This work finds, by PBEsol calculations with VASP 6.6.1, the biaxial strain in the (001) plane for which the volume per atom of InCuSe2 (P-4m2) equals 23.975 Å³ to within 0.030 Å³. Runs are available at -2, -1, 0, +1 and +2 % and at no intermediate values.

We start at 0 % and obtain 24.140 Å³. Because stretching a crystal usually gives it more volume, a result that is too high points to -1 % as the next setting. This run gives 23.974 Å³. This value is within the tolerance, and the search stops here after two runs.